Finding the biaxial strain in the (0001) plane that gives YAl2GaO6 (R32) the wanted band gap

To find at which biaxial strain in the (0001) plane the band gap of YAl2GaO6 (R32) comes to 2.36 eV, within 0.03 eV, we ran calculations with PBE in VASP. Only the settings 0, +1, +2 and +3 % can be used for the calculations.

Starting at 0 %, the calculation gives 2.71 eV. The starting setting sat at the edge of what is available, and the value it produced is too high. That leaves only settings on one side. Running +1 % next gives 2.54 eV. The straight line through the last two points crosses the target at about +2.1 %. Running at +2 %, the closest available setting, gives 2.37 eV. This meets the tolerance, and no further runs are needed.